## Searching over the strain along [001] under uniaxial stress for a wanted transverse strain of Al2Au (antifluorite)

This search concerns Al2Au (antifluorite). We want its transverse strain to come to -0.664 %, within 0.060 %, by choosing the strain along [001] under uniaxial stress. Each setting is calculated with PBE+D3(BJ) in GPAW. The calculations can be done only at -1.6, -0.8, +0.8 and +1.6 %.

We begin with +0.8 %. This gives -0.321 %.

The result so far is too high. We know that a crystal that is stretched in one direction usually shrinks across it. So the next run uses +1.6 %. It gives -0.640 %.

This value is close enough to the target. No further runs are needed.